**Finding a crystal with a given minimum direct gap among crystals of space group Pmn2_1**

The aim was to find, among 10 crystals of space group Pmn2_1, a crystal with a minimum direct gap of 0.864 eV within 0.070 eV. Calculations used LDA in GPAW 26.7.0, one candidate after another. The structures used here had been relaxed with PBEsol.

The table gives the mean atomic mass, known beforehand for all candidates.

```
candidate  mean atomic mass (u)
AgAsF4                    43.13
CdSeO4                    42.56
GaCd2AgS4                 66.33
InCd2AgS4                 71.97
CdTeO4                    50.67
AgSbF4                    50.94
CdSO4                     34.74
MgZnO2                    30.42
FeAsCl                    55.41
In2SeS                    85.17
```

For crystals of space group Pmn2_1, earlier results show that the minimum direct gap is mostly smaller where the mean atomic mass is higher. The search made use of this. The first calculation, for CdSeO4, gives 2.132 eV. The value is too high. The next candidate, InCd2AgS4, has a higher mean atomic mass of 71.97 u and gives 0.551 eV. A straight line through the last two results puts the target at a mean atomic mass of about 66.15 u. Of the remaining candidates, GaCd2AgS4 comes nearest (66.33 u). It gives 0.890 eV. The result is within the tolerance, so the search ends with this crystal after three runs.